# Screening films that contain aluminium by electron affinity

Search across 9 films that contain aluminium. Target electron affinity: 2.08 eV ± 0.08 eV. Each candidate is run with HSE06 in VASP 6.6.1. The crystal structures used here had been relaxed with PBEsol.

Earlier calculations supply band gap for all candidates, listed below.

| candidate | crystal structure | film | band gap (eV) |
|---|---|---|---|
| Al2GaAs3(100) | I-4m2 | 6.0 Å | 0.9 |
| YSc2AlN4(010) | Cm | 6.3 Å | 2.5 |
| Al4AsP3(010) | Cm | 7.8 Å | 2.0 |
| AlP(11-20) | wurtzite | 3.9 Å | 3.0 |
| GaAlAs2(11-20) | R3m | 10.1 Å | 1.4 |
| InAlSb2(11-20) | R3m | 4.5 Å | 1.9 |
| AlAgSeS(010) | Cc | 12.2 Å | 2.7 |
| AlGa4As3P2(11-20) | R3m | 7.9 Å | 1.7 |
| LiAlO2(001) | P4_12_12 | 7.8 Å | 5.4 |

Earlier results on films that contain aluminium show a trend: where band gap is larger, electron affinity is mostly smaller. Candidates are chosen with this in mind. AlP(11-20) is run first and gives 3.50 eV. Result too high. Next candidate LiAlO2(001), band gap 5.4 eV, larger than before. Result 2.07 eV. The result is close enough to 2.08 eV, so this crystal is the one. Search finished.